In this example, the biaxial strain in the (001) plane is sought at which the volume per atom of SrAg2Si2 (I4/mmm) reaches 19.93 Å³, within 0.03 Å³. The question is answered by calculations with PBE+D3 in VASP. Runs are restricted to a fixed set of settings, namely 0, +1, +2 and +3 %.

A value of 20.63 Å³ is found in the first run, which is made at +3 %. So far the result is too high. It is known that stretching a crystal usually gives it more volume. Accordingly, +2 % is tried next, and 20.41 Å³ is obtained. If a straight line is drawn through the last two results, the target is reached at about −0.2 %. The run is made at the nearest available setting, 0 %, and gives 19.94 Å³. The target is therefore met within the tolerance, and the search ends here after three runs.